For GaSb (wurtzite), we search for the thickness of a film with (10-10) faces that brings the minimum direct gap to 2.31 eV within 0.07 eV. Each run is a GLLB-SC calculation in GPAW. Before these calculations, the structures were relaxed with a different method, PBEsol. For this question the available settings are 3.7, 7.5, 11.2 and 14.9 Å. Intermediate values cannot be run.

The search begins at 14.9 Å, with a result of 0.96 eV. Because the first run already sat at the end of the range and came out too low, every remaining setting lies on one side of it. We therefore continued with 7.5 Å and obtained 1.09 eV.

We need to go further in the same direction, and 3.7 Å gives 2.34 eV. With this result inside the tolerance, the search is complete. It took three runs in total.